Finding the strain along [010] under uniaxial stress that gives SnSeS (C2/m) a chosen minimum direct gap

This section searches for the strain along [010] under uniaxial stress that gives SnSeS (C2/m) a minimum direct gap of 2.367 eV, within 0.007 eV, using PBE0@PBE in GPAW. The crystal structures were relaxed beforehand with PBE+D3(BJ), a different method from the one used for these values. Calculations are available only at the following settings: -1, -0.5, 0, +0.5 and +1 %.

At −1 %, the first calculation gives 2.420 eV. With the first result too high and the first setting already at the edge of the range, there is only one direction left to search. Running 0 % next gives 2.347 eV.

Fitting a straight line to the last two runs places the target at about −0.27 %. We take −0.5 %, the nearest available setting, which yields 2.384 eV. At this point the search has run out of settings to try. The results for −0.5 % and 0 %, which sit next to each other, lie on either side of 2.367 eV, but both fall outside the tolerance. We report −0.5 % as the closest, with 2.384 eV, and note that linear interpolation would place the target near −0.27 %.